The target was a maximum zone-centre phonon frequency without LO shift of 163 cm⁻¹, within 30 cm⁻¹, among 12 crystals of space group P6_3/mmc. Each candidate was calculated separately with SevenNet-l3i5 in SevenNet 0.13.0. Before the search, the mean nearest-neighbour distance of each candidate was known from earlier calculations. The values were these.

| candidate | mean nearest-neighbour distance (Å) |
|---|---|
| Na3Sb | 3.1442 |
| CuInS2 | 2.2693 |
| KSmO2 | 2.4024 |
| Mg4Ga2O7 | 1.9768 |
| NiPdGe | 2.4984 |
| Ta3Al3C5 | 2.0902 |
| NaSmO2 | 2.2006 |
| NiSiGe | 2.5278 |
| NiPtSi | 2.4032 |
| LiSmO2 | 1.9527 |
| ScAlSe3 | 2.5729 |
| LaAlAu | 2.8825 |

Since earlier results for crystals of space group P6_3/mmc had mostly paired a larger mean nearest-neighbour distance with a lower maximum zone-centre phonon frequency without LO shift, this relation was used to pick the next candidate. Ta3Al3C5 was calculated first and gave 864 cm⁻¹. The value lay above the target. Na3Sb, with a larger mean nearest-neighbour distance of 3.1442 Å, was calculated next and gave 181 cm⁻¹. This crystal was the one sought, and no further candidates were examined.